Among 16 crystals that contain tungsten, we looked for a crystal with a density of 5.2 g/cm³, within 0.3 g/cm³. Each candidate was calculated separately with vdW-DF-cx in SIESTA 5.4.2.

The table below gives the mean atomic mass of every candidate, which was known beforehand.

```
candidate          mean atomic mass (u)
CrW2MoO12 (Imm2)                  44.23
TaW3TeS7 (Cm)                     90.37
WSeS (P6_3mc)                     98.29
WTeSe (P6_3mc)                   130.14
W3SnSe4S4 (Pmm2)                  92.86
Ti3Al2W3C4 (P3m1)                 66.43
WO3 (ReO3 type)                   57.96
WN (wurtzite)                     98.92
W2SeS3 (Cm)                       90.47
ReWTe4 (P-6m2)                   146.74
TaRuWMo (F-43m)                  140.45
HfW3S8 (P-6m2)                    82.21
Li2ZrWO6 (R3)                     38.49
TaWTe2S2 (Cm)                    114.02
NbWTeS3 (Pmm2)                    83.42
Re2W2Se5S3 (P3m1)                102.59
```

Earlier results for crystals that contain tungsten showed that those with a higher mean atomic mass mostly had a higher density, and this guided the choice of candidates.

The search began with W3SnSe4S4. Its density was calculated as 7.4 g/cm³.

The result was above the target, and we moved to a lower mean atomic mass with Ti3Al2W3C4 (66.43 u), which gave 9.1 g/cm³.

Against expectation from the rule of thumb, the value for Ti3Al2W3C4 moved away from the target, so other factors besides mean atomic mass played a part. The search was continued. Because the last result was too high, CrW2MoO12, with a lower mean atomic mass of 44.23 u, was calculated next and gave 5.3 g/cm³.

That result matched 5.2 g/cm³ within the tolerance, so the search stopped after three runs.